# Controlling the band gap of CdHg3O4 (Pm) with the biaxial strain in the (010) plane

For CdHg3O4 (Pm), we look for the biaxial strain in the (010) plane that brings the band gap to 0.29 eV, allowing a tolerance of 0.01 eV. Each run is an LDA calculation in CP2K 2026.2. For this question, results are available only for -2, -1, 0, +1 and +2 %.

At 0 %, the first calculation yields 0.34 eV.

This is too high, and a single run does not tell us which way to go, so we make a second run at +2 %. It gives 0.23 eV.

A linear estimate from the last two runs points to about +0.9 %. The nearest setting we can use is +1 %, and it gives 0.29 eV.

Since this falls within the tolerance, the search ends after three runs.

All runs described above are summarised in the next table, in the order in which they were made.

| strain (%) | band gap (eV) |
|---|---|
| 0 | 0.34 |
| 2 | 0.23 |
| 1 | 0.29 |